### Finding the biaxial strain in the (001) plane that gives CaGaN (P4/nmm) a chosen in-plane stress

The question here is at which biaxial strain in the (001) plane the in-plane stress of CaGaN (P4/nmm) reaches −3.1 GPa, to within 0.3 GPa. We answer it with PET-OMAD-S calculations in UPET 0.3.1. The calculations can only be run at the following settings: -1.6, -0.8, +0.8 and +1.6 %.

To start, we try +0.8 %, which gives 1.3 GPa. The result so far is too high. Since more stretching needs more tensile stress, the next setting should lie on the side that corrects this, so we ran −1.6 %, which gave −3.0 GPa. This meets the target within the tolerance, and the search stops here. All together, two runs were made.